# Locating a wanted volume per atom among crystals that contain silicon

This section searches 10 crystals that contain silicon for one whose volume per atom is 11.7 Å³, within 0.4 Å³. Each candidate is calculated in turn with MACE-MPA-0 in MACE. Each candidate's mean atomic mass is known beforehand and is shown in the following table.

```json
[
  {"candidate": "Co2Pt2Si3Ge", "structure": "Pm", "mean atomic mass (u)": 83.1},
  {"candidate": "Cs2Li2SiO4", "structure": "P-1", "mean atomic mass (u)": 41.3},
  {"candidate": "SiGe7", "structure": "P-4m2", "mean atomic mass (u)": 67.1},
  {"candidate": "SiSn", "structure": "I2_12_12_1", "mean atomic mass (u)": 73.4},
  {"candidate": "Zr3MoSi4", "structure": "Pm", "mean atomic mass (u)": 60.2},
  {"candidate": "CoPtSiGe", "structure": "P2_1/m", "mean atomic mass (u)": 88.7},
  {"candidate": "ZnSi2SnO7", "structure": "C2", "mean atomic mass (u)": 32.0},
  {"candidate": "Si2CO6", "structure": "C222", "mean atomic mass (u)": 18.2},
  {"candidate": "Ti3Ni3Si2Ge", "structure": "P-6", "mean atomic mass (u)": 49.8},
  {"candidate": "Ni3RuSi8", "structure": "P4/mmm", "mean atomic mass (u)": 41.8}
]
```

In earlier results for crystals that contain silicon, a larger volume per atom is mostly found together with a higher mean atomic mass. This helps in picking the next candidate.

Starting with Cs2Li2SiO4, the calculation gives 16.8 Å³. The result lies above the target. The next candidate therefore has a lower mean atomic mass: Si2CO6, at 18.2 u, which gives 11.8 Å³. This is the crystal sought, since its result meets the target of 11.7 Å³.